The aim is to find which of 11 crystals of space group Cm has a maximum zone-centre phonon frequency without LO shift of 277.5 cm⁻¹, within 20.0 cm⁻¹. The maximum zone-centre phonon frequency without LO shift is calculated for one candidate at a time with MACE-MPA-0 in MACE. From earlier calculations, the bulk modulus of each candidate is known. The values are given in the following table.

```
candidate   bulk modulus (GPa)
CuAgGeSe3                48.66
InAgHg2Se4               38.64
Ti7NiSi8                139.07
Y3Sc2AlN6               173.61
Li4SiGeS6                33.08
Mg3CuO4                 129.29
FeCo3B4                 245.94
ZnPb3Se2S2               17.94
AlGa2InSb4               47.41
GaB5P6                  128.46
MnCoPd2                 137.14
```

The choice was guided by earlier results for crystals of space group Cm, in which a higher bulk modulus mostly comes with a higher maximum zone-centre phonon frequency without LO shift.

The first calculation is for Y3Sc2AlN6 and gives 612.9 cm⁻¹.

The value exceeds the target. Next is AlGa2InSb4, whose bulk modulus is lower, at 47.41 GPa. The result is 284.6 cm⁻¹.

The search ends here, as this crystal fits the target. In total, two runs were made.